### Finding the strain along [010] under uniaxial stress that gives YAl2In2N5 (Cm) a target transverse strain

For YAl2In2N5 (Cm), we seek the strain along [010] under uniaxial stress at which the transverse strain equals 0.439 % within 0.050 %, using PBE calculations in Quantum ESPRESSO. For reference, the available settings are -2, -1, +1 and +2 %, and no others.

The search starts at -2 %, with a result of 0.561 %. So far the result is too high, and a crystal that is stretched in one direction usually shrinks across it. The search therefore continues with -1 %, and the value becomes 0.290 %. No setting meets the target of 0.439 %. The neighbouring settings -2 % and -1 % give results on either side of it, and both fall outside the tolerance. Of these, -2 % comes closest at 0.561 %. Interpolating linearly, the target would be reached at about -1.5 %.